Question: at which pressure does the lattice parameter a of CdGeO3 (R-3c) reach 5.1617 Å, within 0.0060 Å? Calculations with rSCAN in VASP 6.6.1 answer it. Runs are possible only at 0, 5, 10 and 20 GPa.

At 0 GPa, the first result is 5.2749 Å. The current result is too high. It is known that pressure usually shortens the lattice parameters. This points to 5 GPa, which gives 5.2421 Å. A straight line through the last two runs reaches the target near 17.3 GPa. The nearest available setting is 20 GPa, which gives 5.1609 Å. This meets the target of 5.1617 Å within the tolerance, and the search stops.